This search looks for the biaxial strain in the (0001) plane that brings the mean nearest-neighbour distance of TaNbN2 (P-6) to 2.063 Å within 0.001 Å. All runs use PET-OMat-S in UPET 0.3.1. The available settings were limited to -2.4, -1.6, -0.8 and 0 %.

Starting at 0 %, the calculation gives 2.088 Å. With the value too high, the choice of the next setting follows from the fact that stretching a crystal usually moves its atoms apart. It is -0.8 %, with a result of 2.079 Å. Drawing a straight line through the last two results puts the target at about -2.22 %. Of the available settings, -2.4 % is nearest, and it gives 2.062 Å. Here the target of 2.063 Å is met within the tolerance, after three runs in total.